This search goes through 9 crystals that contain carbon for a minimum direct gap of 6.480 eV, within 0.100 eV. PW91 calculations in GPAW treat one candidate at a time. Before these calculations, each structure was relaxed with r2SCAN.

The mean atomic mass of each candidate is already known:

<table>
<tr><th>candidate</th><th>structure</th><th>mean atomic mass (u)</th></tr>
<tr><td>CO2</td><td>P6_222</td><td>14.7</td></tr>
<tr><td>HfSiC2</td><td>P3m1</td><td>57.6</td></tr>
<tr><td>SiC</td><td>zinc blende</td><td>20.0</td></tr>
<tr><td>SiC</td><td>P6_3mc</td><td>20.0</td></tr>
<tr><td>SiC</td><td>wurtzite</td><td>20.0</td></tr>
<tr><td>ZrSiC2</td><td>P3m1</td><td>35.8</td></tr>
<tr><td>KHgCO3F</td><td>P-6m2</td><td>45.5</td></tr>
<tr><td>MgAl2C2</td><td>P-3m1</td><td>20.5</td></tr>
<tr><td>KCdCO3F</td><td>P-6m2</td><td>32.9</td></tr>
</table>

Earlier results for crystals that contain carbon suggest that a higher mean atomic mass usually comes with a smaller minimum direct gap. The search uses this.

The search starts with KCdCO3F, which gives 1.998 eV.

That is too low, so the next candidate has a lower mean atomic mass: CO2, at 14.7 u. It gives 6.419 eV.

A match. Search finished after two runs.